# Screening of crystals of space group P-1 that contain oxygen for a target formation energy

It is to be found which of 8 crystals of space group P-1 that contain oxygen reaches a formation energy of −3.4096 eV/atom to within 0.0700 eV/atom. For this, PBEsol calculations in CP2K 2026.2 are run on one candidate at a time.

For all candidates, the mean atomic mass is known in advance. The values are given in the following table.

| candidate | mean atomic mass (u) |
|---|---|
| HfTiGe2O8 | 41.6 |
| BiSbAs2O10 | 45.8 |
| Sr4HfNb3O12 | 50.0 |
| Zn2PHO5 | 27.0 |
| Sr4Hf3NbO12 | 58.5 |
| TaVO5 | 44.6 |
| ScTaO4 | 48.3 |
| BiSbP2O10 | 39.5 |

The selection is guided by a trend seen in earlier results for crystals of space group P-1 that contain oxygen: where the mean atomic mass is higher, the formation energy is mostly lower. A first calculation was made for TaVO5, giving −2.6098 eV/atom. The last result lies above the target, which points to a crystal with a higher mean atomic mass. Sr4HfNb3O12, at 50.0 u, produces −3.0682 eV/atom. Since the result was too high, Sr4Hf3NbO12 was chosen next for its higher mean atomic mass of 58.5 u. A value of −3.3638 eV/atom was obtained. This crystal is therefore taken to be the one sought, and the search is concluded after three runs.